# A search over the biaxial strain in the (001) plane for a given maximum atomic spin moment of NaFeO2 (C2/m)

We wanted to find the biaxial strain in the (001) plane at which the maximum atomic spin moment of NaFeO2 (C2/m) came to 3.460 μB, within 0.010 μB, and answered this with PBEsol calculations in VASP 6.6.1. Calculations were limited to the settings -2, -1, 0, +1 and +2 %.

At 0 %, the first calculation gave 3.630 μB.

Too high, but one run alone did not reveal which way to move. A run at +2 % followed and gave 3.656 μB.

The last step went the wrong way, so the next run was made on the other side, at -2 %. It gave 3.461 μB.

The value was within the tolerance of the target, which ended the search.